### A crystal with the target density among crystals of space group I4/mmm

This section describes how I searched 12 crystals of space group I4/mmm for a density of 3.35 g/cm³ (within 0.40 g/cm³), computing the density for each candidate in turn with r2SCAN in the unnamed code.

Each candidate's mean atomic mass is known in advance, as shown in the table below.

| candidate | mean atomic mass (u) |
|---|---|
| Br | 79.9 |
| Cl | 35.5 |
| As | 74.9 |
| Ti3C | 38.9 |
| I | 126.9 |
| K | 39.1 |
| CsH | 67.0 |
| WC2 | 69.3 |
| SrCu2As2 | 72.9 |
| Hf2N | 123.7 |
| TiAl3 | 32.2 |
| Al2Pt | 83.0 |

Among crystals of space group I4/mmm, a higher mean atomic mass has mostly gone with a higher density in earlier results, and I chose candidates accordingly.

Starting with K, I obtain 0.86 g/cm³. Since the result falls short of the target, the next candidate has a higher mean atomic mass. I took CsH (67.0 u) and obtained 3.43 g/cm³. That is within the tolerance of the target, and I stopped the search at this crystal.